Which of 8 crystals with the rutile structure that contain oxygen has a maximum zone-centre phonon frequency without LO shift of 734.55 cm⁻¹, within 4.00 cm⁻¹? We calculate the maximum zone-centre phonon frequency without LO shift one candidate at a time with PBE in CP2K 2026.2.

From earlier calculations, the candidates have the following values of mean nearest-neighbour distance.

| candidate | mean nearest-neighbour distance (Å) |
|---|---|
| HfO2 | 2.09 |
| SnO2 | 2.11 |
| IrO2 | 1.97 |
| TiO2 | 1.96 |
| ZrO2 | 2.12 |
| WO2 | 1.97 |
| PbO2 | 2.21 |
| SiO2 | 1.77 |

We are guided by a trend from earlier results for crystals with the rutile structure that contain oxygen: a larger mean nearest-neighbour distance mostly comes with a lower maximum zone-centre phonon frequency without LO shift.

Our first calculation, for PbO2, yields 578.43 cm⁻¹.

The value is too low, and IrO2, having a smaller mean nearest-neighbour distance of 1.97 Å, is therefore examined. It gives 732.56 cm⁻¹.

That matches the target of 734.55 cm⁻¹, so this is the crystal sought.